This entry searches 11 crystals that contain palladium for a maximum atomic spin moment of 3.04 μB, allowing a deviation of 0.10 μB. Each candidate is calculated separately with revTPSS in VASP 6.6.1. These calculations start from structures that had been relaxed with PBEsol.

Previous calculations have established the density of states near the Fermi level of all candidates. The values are collected in the table that follows.

```
candidate   structure  DOS within 0.2 eV of the Fermi level (states/eV per atom)
Co2PdPt          Pmmm                                                      0.951
Ni3Pd            Cmmm                                                      1.437
FeCoPd           P3m1                                                      1.103
VPd3           I4/mmm                                                      0.785
FePd3            R-3m                                                      0.896
Co2NiPd2          R3m                                                      1.109
FeCo2Pd        P4/mmm                                                      0.810
TiCu2Pd        P4/mmm                                                      1.237
MnFePd3Pt3       P2/m                                                      0.746
FeNiPd2          P2/m                                                      0.914
MnFeNi3Pd3      P-4m2                                                      0.600
```

Among crystals that contain palladium, a higher density of states near the Fermi level has generally gone together with a smaller maximum atomic spin moment in earlier results, and the search makes use of this.

MnFePd3Pt3 is calculated first and gives 3.77 μB. A higher density of states near the Fermi level is called for, as the last value was too high. For FePd3, with a density of states near the Fermi level of 0.896 states/eV per atom, the calculation gives 3.04 μB. The search thus ends with this crystal, whose value matches the target of 3.04 μB within the tolerance.